Calculations with PBE in VASP 6.6.1 are used to find the biaxial strain in the (10-10) plane at which the Fermi velocity of CuAuGe2 (P-3m1) is 9.800 ×10⁵ m/s, within 0.020 ×10⁵ m/s. Only the settings -1, 0, +1 and +2 % are accessible to the calculations.

The search begins at 0 %, where the value is 9.904 ×10⁵ m/s. The value exceeds the target. Since one run does not indicate the direction of change, a second calculation is made at −1 %. It gives 9.972 ×10⁵ m/s. As the previous step increased the distance from the target, the next run is made at +1 %, on the opposite side, with the result 9.790 ×10⁵ m/s. The target, 9.800 ×10⁵ m/s, is thus reached within the tolerance after three runs.